We look for the strain along [001] under uniaxial stress at which BaNiS2 (P4/nmm) has a density of 4.92 g/cm³, within 0.01 g/cm³, using PET-MAD-S 1.6 in UPET. The set of possible settings is limited to -1, 0, +1 and +2 %.

The first run, at −1 %, gives 5.03 g/cm³. The current result is too high. We know that stretching a crystal usually lowers its density, so we move to 0 %, and the value there is 5.00 g/cm³. A straight line through the last two runs reaches the target at about +2.7 %. The nearest available setting is +2 %, which gives 4.92 g/cm³. This result is close enough to 4.92 g/cm³, so we stop here.